A search among crystals that contain oxygen for a given density

The aim of this search is to find which of 9 crystals that contain oxygen has a density of 6.81 g/cm³, within 0.10 g/cm³. The density is calculated for one candidate at a time with revPBE in GPAW 26.7.0.

The search can draw on the mean atomic mass, which is known for each candidate and listed below.

| candidate | structure | mean atomic mass (u) |
|---|---|---|
| LiTaO3 | R3c | 47 |
| PbTiO3 | P4mm | 61 |
| LiBiO3 | R-3 | 53 |
| Li2TaPO6 | R3 | 32 |
| NaNbO3 | Amm2 | 33 |
| BPO4 | I-4 | 18 |
| ScGaIn2O6 | R3 | 44 |
| MgZrO3 | cubic perovskite | 33 |
| KNbO3 | R3m | 36 |

For crystals that contain oxygen, a higher mean atomic mass has mostly been accompanied by a higher density in earlier results. This relation is used to direct the search.

The first candidate is NaNbO3, whose density comes out as 4.18 g/cm³.

The last result is too low, so a crystal with a higher mean atomic mass was taken next: LiBiO3, with a mean atomic mass of 53 u. It gave 6.40 g/cm³.

Joining the last two results by a straight line gives a mean atomic mass of about 57 u for the target. Among those left, PbTiO3 (61 u) is nearest, and its result was 6.84 g/cm³.

The result matches the target of 6.81 g/cm³, so this is the crystal that was looked for.